Finding the pressure that gives Pd (fcc) a target volume per atom

Question: at which pressure does the volume per atom of Pd (fcc) reach 14.53 Å³, within 0.02 Å³? Calculations with PBEsol in VASP 6.6.1 answer it. The only available settings are 0, 2.5, 5 and 7.5 GPa.

At 5 GPa, the first run gives 14.19 Å³. Pressure lowers the volume per atom. With the current value too low, the next setting is 2.5 GPa, which yields 14.35 Å³. A straight line through the two latest runs hits the target at about −0.3 GPa. At 0 GPa, the nearest available setting, the result is 14.52 Å³. This meets the target of 14.53 Å³ within tolerance, and no further runs are needed.